Target: a density of 2.20 g/cm³ for Si (diamond), with a tolerance of 0.01 g/cm³. We vary the biaxial strain in the (110) plane and calculate each case with PBEsol in ABINIT 10.8.3. Only 0, +1.2, +2.4 and +3.6 % are possible settings for a run here.

The first run, at 0 %, gives 2.33 g/cm³. So far the result is too high. The physics helps here: stretching a crystal usually lowers its density. Following that, we run +1.2 % and obtain 2.29 g/cm³. From the last two runs, a straight line gives about +3.9 %. Closest available is +3.6 %, which gives 2.20 g/cm³. That is within the tolerance, so the search stops here.

Laid out in one table, in the order they were done, the runs look like this:

| strain (%) | density (g/cm³) |
|---|---|
| 0 | 2.33 |
| 1.2 | 2.29 |
| 3.6 | 2.20 |